## Target mean nearest-neighbour distance of Ca5ZnO6 (P-6m2) and the biaxial strain in the (0001) plane that yields it

Calculations with r2SCAN in VASP determine at which biaxial strain in the (0001) plane the mean nearest-neighbour distance of Ca5ZnO6 (P-6m2) comes to 2.2362 Å within 0.0010 Å. The available settings are limited to -1.5, 0, +1.5 and +3 %.

We start at 0 % and obtain 2.2219 Å.

So far the result is too low. From physics, stretching a crystal usually moves its atoms apart. This points to +3 %, and the run gives 2.2361 Å. This value is within the tolerance, which ends the search.